A crystal with a chosen formation energy among crystals that contain vanadium

Using PET-MAD-S 1.6 in UPET, we calculate the formation energy of 10 crystals that contain vanadium one after another until one reaches −1.2329 eV/atom within 0.0500 eV/atom. Earlier calculations provide the mean nearest-neighbour distance for every candidate, as the following table shows.

\begin{tabular}{lrr}
\hline
candidate & structure & mean nearest-neighbour distance (Å) \\
\hline
V2W2Si5Ge3 & Pm & 2.5595 \\
V2Ga5 & P4/mbm & 2.6033 \\
ZrHfVN3 & P-3m1 & 2.1853 \\
TiV2MoSi8 & Pmm2 & 2.4647 \\
VW2SiGe5 & Cm & 2.6237 \\
Ti2VSiC2 & P6\_3mc & 2.1597 \\
TaV3B4 & Cm & 2.0358 \\
VRu & CsCl type & 2.5905 \\
TiVSiGe & Pm & 2.5287 \\
V5Sn & Cmmm & 2.5500 \\
\hline
\end{tabular}

In earlier results for crystals that contain vanadium, the formation energy is mostly higher where the mean nearest-neighbour distance is larger. This guides which candidate we examine next. The first candidate, VRu, gives −0.2946 eV/atom. To bring the value down, we select ZrHfVN3, whose mean nearest-neighbour distance of 2.1853 Å is smaller, and obtain −1.6794 eV/atom. This is too low, so we turn to a crystal with a larger mean nearest-neighbour distance: TiV2MoSi8, with 2.4647 Å, gives −0.3294 eV/atom. Search terminated without result. From the results so far and the search rule, the sought crystal should have a mean nearest-neighbour distance between 2.1853 Å and 2.4647 Å. None of the untried candidates falls in this interval. Closest value obtained: −1.6794 eV/atom, for ZrHfVN3.